**Matching a wanted ionisation energy within a set of films with (110) faces**

Which of 9 films with (110) faces has an ionisation energy of 7.6 eV, within 0.1 eV? The ionisation energy is calculated for one candidate at a time with PBE0@PBE in GPAW. Prior to these calculations, all structures were relaxed using PBEsol. For each candidate, the band gap has already been calculated. These values are as follows.

<table>
<tr><th>candidate</th><th>crystal structure</th><th>film</th><th>band gap (eV)</th></tr>
<tr><td>ZnSe(110)</td><td>–</td><td>8 Å, Se at the surface</td><td>3.635</td></tr>
<tr><td>MgCdSe2(110)</td><td>I-42d</td><td>4.2 Å</td><td>4.028</td></tr>
<tr><td>In2TeS(110)</td><td>Pmn2_1</td><td>7.8 Å</td><td>1.919</td></tr>
<tr><td>BaZnF4(110)</td><td>Cmc2_1</td><td>12.1 Å</td><td>7.769</td></tr>
<tr><td>ZnSe2(110)</td><td>Pa-3</td><td>6.6 Å</td><td>2.404</td></tr>
<tr><td>Ga5As2P3(110)</td><td>–</td><td>10 Å, As at the surface</td><td>2.054</td></tr>
<tr><td>K2PtCl6(110)</td><td>Fm-3m</td><td>3.4 Å</td><td>4.487</td></tr>
<tr><td>InAlN2(110)</td><td>I-42d</td><td>8.3 Å</td><td>2.706</td></tr>
<tr><td>ZnCdTe2(110)</td><td>I-42d</td><td>6.7 Å</td><td>3.003</td></tr>
</table>

The selection is guided by a trend seen in earlier results for films with (110) faces: those with a larger band gap tend to have a higher ionisation energy.

1. The search starts with Ga5As2P3(110), and the result is 5.8 eV.
2. Being too low, the last result points to a larger band gap. MgCdSe2(110), with 4.028 eV, is calculated next and gives 7.1 eV.
3. On a linear estimate from the last two results, a band gap of roughly 4.787 eV is required. The nearest remaining candidate is K2PtCl6(110), at 4.487 eV, which yields 8.3 eV.

Result: no crystal found. Judging by the results so far and the rule that guided the search, the band gap of the sought crystal is expected to lie between 4.028 eV and 4.487 eV. No untried candidate lies in this interval. The closest result was 7.1 eV, for MgCdSe2(110).